Goal: find the biaxial strain in the (001) plane at which Si3GeC2 (Cc) has a band gap of 0.16 eV, within 0.01 eV. We use PW91 calculations in VASP 6.6.1. The crystal structures were relaxed with r2SCAN before these calculations. Values are available at -1.2, 0, +1.2 and +2.4 %. Other settings have no entries.

The first run, at 0 %, gives 0.20 eV. This is too high. One run does not show which way to go, so a second run is made at −1.2 %. It gives 0.16 eV. This is close enough to 0.16 eV. The search is complete.